Using PBE in Quantum ESPRESSO 7.5, we calculated the density of states near the Fermi level of one candidate at a time, looking among 13 crystals that contain ruthenium for a value of 0.342 states/eV per atom within 0.040 states/eV per atom. Before these calculations, the crystal structures had been relaxed with PBEsol.

The mean atomic mass of each candidate was already known and was listed in the table below.

| candidate | mean atomic mass (u) |
|---|---|
| SrRu2PbO6 (Imm2) | 59 |
| CoIrRu2 (P-6m2) | 113 |
| RuBiO3 (P4mm) | 72 |
| Co2RuSi6 (Immm) | 43 |
| Ti2CuRu (P4/mmm) | 65 |
| V2FeRu (P4/mmm) | 65 |
| PdIr2RuGe4 (Pm) | 110 |
| VCo4Ru5 (P4/mmm) | 79 |
| Sr2NbRuO6 (P4/mmm) | 47 |
| AgRu3 (Cmmm) | 103 |
| CoPtRu2Si4 (Pm) | 71 |
| NbAl2Ru (I-4m2) | 62 |
| TaRu (CsCl type) | 141 |

For crystals that contain ruthenium, earlier results indicated that a higher mean atomic mass mostly went with a higher density of states near the Fermi level. We used this to choose among the candidates.

Starting with TaRu, we found a density of states near the Fermi level of 1.491 states/eV per atom. Being too high, the result led to the choice of CoPtRu2Si4, a crystal with a lower mean atomic mass of 71 u, which yielded 0.286 states/eV per atom. From the last two results, a linear estimate gave a mean atomic mass of about 74 u. Of those not yet calculated, RuBiO3 was nearest at 72 u. It gave 0.482 states/eV per atom. After three runs, the search was stopped. The results gathered and the guiding rule placed the mean atomic mass of the wanted crystal between 71 u and 72 u, but no remaining candidate had a value there. Of the crystals computed, CoPtRu2Si4 came closest, with 0.286 states/eV per atom.